**Lattice parameter a of ZrP (rock salt) as a function of pressure**

At what pressure is the lattice parameter a of ZrP (rock salt) equal to 5.174 Å, within 0.004 Å? PET-OMAD-S calculations in UPET give the answer. Runs are possible only at the following settings: 0, 2.5, 5 and 7.5 GPa.

A run at 0 GPa yields 5.233 Å. So far the result is too high. Because pressure usually shortens the lattice parameters, the search moves to 2.5 GPa, which gives 5.203 Å.

A linear estimate from the last two runs puts the target near 4.9 GPa. The closest setting, 5 GPa, gives 5.175 Å. The result lies within the tolerance, so no further run is needed.